Goal: a minimum optical phonon frequency of 230.4 cm⁻¹ for LiAl2Ni (Heusler), within 2.0 cm⁻¹, set by pressure. All runs are PBE calculations in VASP 6.6.1. The answer must come from runs at 0, 2, 4 and 8 GPa, since these are the only settings that can be computed.

Run 1 is at 0 GPa: 210.8 cm⁻¹. The opening run at the end of the available range fell short of the target. With one side excluded, 4 GPa is tried next. It gives 229.6 cm⁻¹. With this result inside the tolerance, the search ends. It took two runs.